We look for the biaxial strain in the (001) plane that gives Rb2MnF4 (I4/mmm) a band gap of 2.208 eV, to within 0.005 eV, using PBEsol in VASP. The setup allows runs at -0.75, 0, +0.75 and +1.5 % and at no other settings.

Starting point -0.75 %. Result: 2.241 eV. At the extreme setting tried first, the value is too high, so only one direction is open. The next run takes +0.75 % and returns 2.175 eV.

From the last two runs a straight line gives roughly 0.00 %. We take 0 % as the nearest setting. Result: 2.207 eV. This is within the tolerance, so the search stops here.

Here are the runs from this entry, in the order they ran.

| strain (%) | band gap (eV) |
|---|---|
| -0.75 | 2.241 |
| 0.75 | 2.175 |
| 0 | 2.207 |